The task is to identify, among 11 crystals of four elements, a crystal whose band gap equals 2.261 eV within 0.100 eV. Calculations are performed with PBEsol in SIESTA for one candidate at a time. The geometries entering the calculations had been obtained earlier by relaxation with r2SCAN. For every candidate the mean atomic mass is known in advance, and it is given in the table below.

\begin{tabular}{lrr}
\hline
candidate & structure & mean atomic mass (u) \\
\hline
Mg2GaAgS4 & Pmn2\_1 & 44.3 \\
ZrSiGeO6 & P2 & 32.0 \\
Co2NiPtB4 & Pm & 51.9 \\
Nb2W3C2N3 & P-6m2 & 80.3 \\
Ta2VCo6Ni3 & R3m & 78.5 \\
ZrTiGe2O6 & Pmm2 & 38.0 \\
Hf2SiSnO8 & Pmmm & 52.6 \\
La2YSc3O9 & P3m1 & 43.0 \\
CdAg2GeTe4 & I-42m & 113.9 \\
YScBN3 & Imm2 & 31.1 \\
ZrHfTiN3 & P3m1 & 59.9 \\
\hline
\end{tabular}

Earlier results for crystals of four elements show that those with a higher mean atomic mass mostly have a smaller band gap, and this guides the choice of the next candidate.

The calculation for Nb2W3C2N3, the first candidate, yields 0.000 eV. The result is below the target, so we continue with La2YSc3O9, a candidate with a lower mean atomic mass (43.0 u), and obtain 2.999 eV. The straight line through the last two results hits the target near 52.2 u in mean atomic mass. Of the crystals left, Co2NiPtB4 is nearest, with 51.9 u. It comes out at 0.000 eV. By a straight line through the last two results, the target lies near a mean atomic mass of 45.2 u. Mg2GaAgS4 comes closest among the rest (44.3 u) and gives 2.307 eV. That agrees with the target of 2.261 eV closely enough, so this is the crystal in question, and the search stops.